Which of 10 crystals of space group P4/mmm has a formation energy of -2.26 eV/atom, within 0.10 eV/atom? We calculate the formation energy one candidate at a time with PBEsol in VASP 6.6.1. The mean atomic mass is already known for every candidate and is listed in the table below.

| candidate | mean atomic mass (u) |
|---|---|
| Co2IrRu | 102.79 |
| Sc6SnB2Sb | 53.18 |
| TaVN2 | 64.98 |
| NaLiICl | 48.07 |
| Sr2AlFeO6 | 35.41 |
| InAu2Bi3 | 189.28 |
| Ba3ZrRu2O9 | 56.62 |
| CaHfAu2Sn4 | 135.92 |
| LiV2InO6 | 31.96 |
| La2AlBiO6 | 60.98 |

Since earlier results for crystals of space group P4/mmm show a higher mean atomic mass mostly accompanying a higher formation energy, the search among them relied on this tendency.

The first calculation, for Sc6SnB2Sb, yields -0.67 eV/atom. Since the result lies above the target, we turn to a crystal with a lower mean atomic mass, namely Sr2AlFeO6 (35.41 u), which yields -2.46 eV/atom. With the result too low, the search moves to NaLiICl, whose mean atomic mass of 48.07 u is higher, and obtains -1.56 eV/atom. After three runs, no untried candidate remains with a mean atomic mass between 35.41 u and 48.07 u, which is the interval where the results and the guiding rule place the wanted crystal. Of the crystals computed, Sr2AlFeO6 came closest, with -2.46 eV/atom.